Search over the share of Sb replaced by P for a desired entropy at 298 K of GaSb (zinc blende)

The question here is at which share of Sb replaced by P the entropy at 298 K of GaSb (zinc blende) reaches 34.8 J/(K·mol of atoms), within 0.7 J/(K·mol of atoms). We answer it with PBEsol calculations in VASP 6.6.1. The available settings for this search are 0, 25, 50, 75 and 100 %, so the answer has to be taken from these alone.

The first run, at 0 %, gives 38.7 J/(K·mol of atoms). The starting setting was at one end of the range, and the value it produced is too high. This leaves only settings on one side to try. We therefore continue with 25 %, which yields 36.1 J/(K·mol of atoms). Since the result is closer but still short of the target, we continue to 50 %, which yields 32.8 J/(K·mol of atoms). Since the settings 25 % and 50 % are neighbours and their results bracket the target of 34.8 J/(K·mol of atoms) without either falling within the tolerance, no available setting satisfies the requirement. The closest is 25 %, which gives 36.1 J/(K·mol of atoms). A straight-line estimate puts the target at about 35 %.